This section looks among 12 crystals of space group P4/mmm that contain oxygen for one whose density of states near the Fermi level lies within 0.020 states/eV per atom of 0.101 states/eV per atom. Each candidate was calculated in turn with PBE in VASP. Earlier calculations provide the following values of the volume per atom for the candidates.

```json
[
  {"candidate": "KLaCr2O6", "volume per atom (Å³)": 11.4},
  {"candidate": "Ba2TiVO6", "volume per atom (Å³)": 12.7},
  {"candidate": "ZnCdSn2O4", "volume per atom (Å³)": 14.5},
  {"candidate": "Lu2VCrO6", "volume per atom (Å³)": 11.0},
  {"candidate": "CdPbO2", "volume per atom (Å³)": 16.0},
  {"candidate": "CdSnO2", "volume per atom (Å³)": 15.2},
  {"candidate": "BaCr2Bi2O", "volume per atom (Å³)": 23.9},
  {"candidate": "Sr2NbRuO6", "volume per atom (Å³)": 13.0},
  {"candidate": "WGeO4", "volume per atom (Å³)": 10.0},
  {"candidate": "Ba2ZrRuO6", "volume per atom (Å³)": 14.3},
  {"candidate": "BaCaRu2O6", "volume per atom (Å³)": 12.6},
  {"candidate": "HfWO4", "volume per atom (Å³)": 10.5}
]
```

The choice was guided by earlier results for crystals of space group P4/mmm that contain oxygen, in which a larger volume per atom mostly came with a lower density of states near the Fermi level.

A first calculation for Ba2ZrRuO6 gave 0.272 states/eV per atom.

The value was too high. CdPbO2 has a larger volume per atom (16.0 Å³) and gave 0.092 states/eV per atom.

Its value matches the target of 0.101 states/eV per atom within the tolerance, so this is the crystal I was looking for.